## Screening films that contain nitrogen by their ionisation energy

Here is our question. Which of 9 films that contain nitrogen has an ionisation energy of 5.427 eV, within 0.080 eV? We calculate the ionisation energy for one candidate at a time, using PBE in SIESTA 5.4.2. The crystal structures were relaxed before these calculations. This was done with another method, LDA. The next table shows one known value per candidate. It is the band gap, taken from earlier calculations.

```
candidate        crystal structure    film  band gap (eV)
Sc2AlIn3N6(010)               C2/m  14.3 Å            0.7
Sc2InN3(11-20)                P3m1   3.4 Å            1.7
MgSnN2(11-20)                  R3m   6.7 Å            0.5
SiGeSnN4(010)               P2_1/m   6.2 Å            0.7
ScAlN2(10-10)                 R-3m   3.5 Å            1.8
Zr2SN2(11-20)             P6_3/mmc   7.1 Å            1.7
ScInN2(110)                 P4/mmm  11.3 Å            0.2
LuYN2(110)                  P4/mmm   4.7 Å            0.4
Ga3As2N(11-20)                P3m1   3.7 Å            2.2
```

Earlier work on films that contain nitrogen gives us a hint. If the band gap is larger, the ionisation energy is mostly higher as well. We follow this hint when choosing.

Let us begin with ScInN2(110). Its ionisation energy is 3.607 eV.

This falls short of the target. Next we look for a larger band gap. We take Sc2InN3(11-20), whose band gap is 1.7 eV. It yields 3.663 eV.

This result is too low. So we pick a crystal with a larger band gap. We choose Ga3As2N(11-20), whose band gap is 2.2 eV. It gives 5.378 eV.

This crystal fits. The search is over.